Calculations with MACE-MPA-0 in MACE are used to find, among 14 crystals that contain bismuth, one with an elastic constant C12 of 27.8 GPa within 4.0 GPa. Each calculation treats a single candidate. Values of the volume per atom are available for every candidate from prior calculations. They are given in the table.

```
candidate	structure	volume per atom (Å³)
ZnPbBi2O6	R3	14.7
LiCo6Bi4	P-6m2	17.1
Na2VBiO6	R3	12.5
AgPtRhBi	F-43m	18.4
Lu2BiAs	R-3m	26.3
Ca6SiBiN2	Fm-3m	23.7
YBiTeO2	I4mm	20.2
Si2Bi2O	I4/mmm	32.2
Li2VBiO6	R3	11.3
CuAgSnBi	P3m1	23.1
Hg2BiBr	R-3m	30.8
CsBiO2	R-3m	20.6
Sc3BBi	Pm-3m	20.5
PbBiO2	P6_3/mmc	20.3
```

Earlier results for crystals that contain bismuth show that those with a larger volume per atom mostly have a lower elastic constant C12. This guides the choice of the next candidate.

1. The search begins with PbBiO2. Its elastic constant C12 is 42.5 GPa.
2. Being above the target, the result points to a crystal with a larger volume per atom. For CuAgSnBi, with 23.1 Å³, the calculation gives 46.6 GPa.
3. Contrary to expectation, the calculation for CuAgSnBi moves the result away from the target. The volume per atom is therefore not decisive by itself. The search is continued. Being above the target, the result points to a crystal with a larger volume per atom. For Ca6SiBiN2, with 23.7 Å³, the calculation gives 28.2 GPa.

Since this crystal matches the target of 27.8 GPa, the search concludes with it.